At which pressure does the volume per atom of Ir (hcp) hit 13.597 Å³, within 0.030 Å³? We find out by running LDA calculations in SIESTA. We can run the calculations at 0, 5, 10, 15 and 20 GPa and at no other settings.

We start at 0 GPa and get 13.926 Å³.

So far the result is too high. We know that pressure lowers the volume per atom, so that points to 10 GPa as the next setting. It gives 13.577 Å³.

The search ends here, since this is within the tolerance. Total: two runs.